Among 10 crystals of space group P31m that contain selenium, a formation energy of -0.9517 eV/atom, within 0.0300 eV/atom, is sought. Each candidate is calculated in turn with PBE in GPAW 26.7.0.

Each candidate is listed with its known mean atomic mass:

```
candidate      mean atomic mass (u)
Hg6Te2SeS3                    136.2
Zn6Te2SeS3                     68.6
Cd6Te2SeS3                     92.1
Ge6Sn3Te3SeS5                  78.6
Zn6Te3SeS2                     76.5
Zn3Hg3TeSe3S2                 102.2
Mg6Te5Se                       71.9
Na2LiGa3Se3S3                  49.6
Na2SeO                         35.2
Mg5CdTe5Se                     79.2
```

For crystals of space group P31m that contain selenium, earlier results link a higher mean atomic mass to a higher formation energy in most cases. The choice follows this rule. Mg5CdTe5Se is calculated first and gives -0.8572 eV/atom. Too high. Next is a crystal with a lower mean atomic mass: Zn6Te2SeS3, at 68.6 u. It gives -0.6281 eV/atom. Against the rule of thumb, Zn6Te2SeS3 moved the result away from the target. The mean atomic mass does not decide alone. Since the result was too high, I moved to a crystal with a lower mean atomic mass, Na2SeO (35.2 u), and got -0.9584 eV/atom. This meets the target within the tolerance, so the search ends here with this crystal.